The band gap as a selection criterion for crystals of space group P1

Out of 9 crystals of space group P1 we seek one whose band gap is 3.14 eV to within 0.10 eV, computing the band gap for one candidate at a time with LDA in CP2K. The formation energy of each candidate is known from earlier calculations and is listed in the table below.

| candidate | formation energy (eV/atom) |
|---|---|
| Ga2In4As3P3 | -0.2497 |
| AlGa3In2AsP5 | -0.3650 |
| GeSeS | -0.3125 |
| GaAg2BSe3S | -0.2997 |
| Ga2In4Sb3AsP2 | -0.1684 |
| Na2ZnSnO4 | -1.8229 |
| Ge4Sn2TeSe5 | -0.2335 |
| Si6GeSnC4 | 0.2606 |
| Si3GeN4O2 | -1.7000 |

A guide for the search comes from earlier results for crystals of space group P1. Within this group, a higher formation energy mostly goes with a smaller band gap. Starting with Ga2In4Sb3AsP2, the calculated band gap is 0.00 eV. The value is too low, so the search turns to a lower formation energy: Si3GeN4O2, at -1.7000 eV/atom, gives 4.92 eV. The value is too high. We move to a higher formation energy and take AlGa3In2AsP5 (-0.3650 eV/atom), which gives 1.25 eV. The search ends here without a match. From the results so far and the rule that guided the search, the wanted crystal should have a formation energy between -1.7000 eV/atom and -0.3650 eV/atom, but none of the untried candidates falls in that range. The closest result was that of Si3GeN4O2, with 4.92 eV.